# A target bulk modulus among crystals of space group P4/mmm

Aim: among 14 crystals of space group P4/mmm, find one with a bulk modulus of 291.46 GPa, within 10.00 GPa. Candidates are calculated one by one with r2SCAN in the unnamed code.

Each candidate has a known volume per atom from earlier calculations. They are as follows.

| candidate | volume per atom (Å³) |
|---|---|
| CsRbBr2 | 37.781 |
| SrGe2PbO6 | 11.169 |
| SrCaS2 | 25.465 |
| GaPd5P | 14.753 |
| TiAlW2 | 15.704 |
| Li5HfAs2N | 14.921 |
| AcLa | 41.397 |
| ZrHfAsC | 16.541 |
| Al4Ni3Rh | 12.163 |
| CoNiSi4 | 12.649 |
| Ti2TaNbC4 | 10.696 |
| Al5Cu3Pt2 | 13.606 |
| CaSn2PbO6 | 13.242 |
| TiIr2W | 14.893 |

Earlier results suggest a rule for crystals of space group P4/mmm. Those with a larger volume per atom mostly show a lower bulk modulus, and the next candidate is picked accordingly. The search starts with TiAlW2, whose bulk modulus comes out at 189.69 GPa. Since the value is too low, SrGe2PbO6 is chosen for its smaller volume per atom of 11.169 Å³. Its result is 193.00 GPa. Below the target, so the search moves to a smaller volume per atom. Ti2TaNbC4, with 10.696 Å³, gives 296.68 GPa. This is the crystal in question, and the search ends.